### ZrTiPTe2 (single layer): setting the film height through the choice of strain along the line at right angles to a shortest lattice vector under uniaxial stress

I searched for the strain along the line at right angles to a shortest lattice vector under uniaxial stress that gives ZrTiPTe2 (single layer) a film height of 6.409 Å, accepting a deviation of 0.004 Å. All runs used PBEsol with VASP 6.6.1. Runs are possible at 0, +1.2, +2.4 and +4.8 % and at no other settings.

At 0 %, the calculation gives 6.455 Å.

Since the starting point was an extreme setting and the result was too high, the search can only move in one direction. The next candidate is +2.4 %, and it yields 6.410 Å. This meets the target within the tolerance. The search is complete after two runs.